**Crystals of space group Cmm2: search for a set maximum zone-centre phonon frequency without LO shift**

This search looked for a crystal among 10 crystals of space group Cmm2 whose maximum zone-centre phonon frequency without LO shift came to 231.23 cm⁻¹ within 20.00 cm⁻¹, calculating each candidate in turn with PET-OMAD-S in UPET 0.3.1.

The mean atomic mass was already known for every candidate, as listed below.

| candidate | mean atomic mass (u) |
|---|---|
| ZrSi3Ge2C2 | 43.1 |
| TiVW2O8 | 49.5 |
| HfTiSiGe | 81.8 |
| TiVW2Se8 | 91.5 |
| ReMo | 141.1 |
| AlGa3Sb2As2 | 78.7 |
| Si4GeSn3 | 67.6 |
| WTeSe3O3 | 74.5 |
| Sc2Al3In3N8 | 39.2 |
| TiVW2S8 | 60.2 |

The choice of candidates followed earlier results for crystals of space group Cmm2, in which a higher mean atomic mass mostly came with a lower maximum zone-centre phonon frequency without LO shift.

The search started with Si4GeSn3, for which the result was 430.45 cm⁻¹.

Since the value was above the target, the search moved to a higher mean atomic mass with HfTiSiGe, at 81.8 u, which gave 357.64 cm⁻¹.

The value lay above the target. TiVW2Se8, with a higher mean atomic mass of 91.5 u, was calculated next and gave 338.45 cm⁻¹.

A result that high called for a higher mean atomic mass. The next candidate, ReMo, with a mean atomic mass of 141.1 u, gave 236.58 cm⁻¹.

With this result, the crystal that had been sought was found after four runs.